## Picking out one of the crystals with the Heusler structure by its entropy at 298 K

Target: an entropy at 298 K of 34.56 J/(K·mol of atoms), within 0.60 J/(K·mol of atoms), among 13 crystals with the Heusler structure. Each candidate is calculated separately with PET-OMAD-S in UPET. Here is the known mean atomic mass for every candidate:

| candidate | mean atomic mass (u) |
|---|---|
| HfNi2Sn | 104 |
| VAlFe2 | 47 |
| AlGaRu2 | 75 |
| ScAlAg2 | 72 |
| LiAg2Si | 63 |
| Mg2AgRh | 65 |
| LiIn2Rh | 85 |
| TiInCu2 | 72 |
| ZrInCu2 | 83 |
| Ga2IrRu | 108 |
| YCu2Sn | 84 |
| LiAl2Ru | 40 |
| HfInCu2 | 105 |

Among crystals with the Heusler structure, a higher mean atomic mass has mostly gone with a higher entropy at 298 K in earlier results, so the search uses that as a guide.

I started with AlGaRu2, which gives an entropy at 298 K of 29.12 J/(K·mol of atoms). The result is below the target, so the next candidate should have a higher mean atomic mass. LiIn2Rh has 85 u and comes out at 35.03 J/(K·mol of atoms). So LiIn2Rh it is, with 35.03 J/(K·mol of atoms), close enough to 34.56 J/(K·mol of atoms). That took two runs.